The biaxial strain in the (001) plane at which MnAg2SnS4 (I-42m) reaches a chosen mean nearest-neighbour distance

Using MACE-MPA-0 in MACE, we calculate the mean nearest-neighbour distance of MnAg2SnS4 (I-42m) at several values of the biaxial strain in the (001) plane until it reaches 2.453 Å, within 0.001 Å. Calculations are available only at -2, -1, 0, +1 and +2 %, so the answer has to be chosen from among these settings.

At +1 %, the first run gives a value of 2.460 Å. The result up to now is too high. It is known that stretching a crystal usually moves its atoms apart, so the setting should be changed in that sense, and we therefore try 0 %, obtaining 2.457 Å. Taking the last two runs as points on a straight line puts the target at roughly -1.3 %. Running at -1 %, as near to that as the settings allow, gives 2.453 Å. That is close enough to the target, and the search is complete after three runs.